Using MACE-MPA-0 in MACE, we search for the share of Sb replaced by As that gives AlGaIn2Sb4 (Pmm2) a lattice parameter a of 4.5171 Å, within 0.0200 Å. The choice is limited to 0, 25, 62.5, 87.5 and 100 %, because runs were possible only at these settings.

A first run at 62.5 % results in 4.3301 Å.

This is too low, and one run does not show which way to go, so a second run is made at 100 %. It gives 4.2097 Å.

A linear estimate from the last two runs puts the target at about 4 %, so the next run is at 0 %, the nearest setting available. It gives 4.5236 Å.

The result lies close enough to 4.5171 Å to count as a match, and the search stopped here.

The runs described so far are summarised below in the order in which they were made.

| share replaced (%) | a (Å) |
|---|---|
| 62.5 | 4.3301 |
| 100 | 4.2097 |
| 0 | 4.5236 |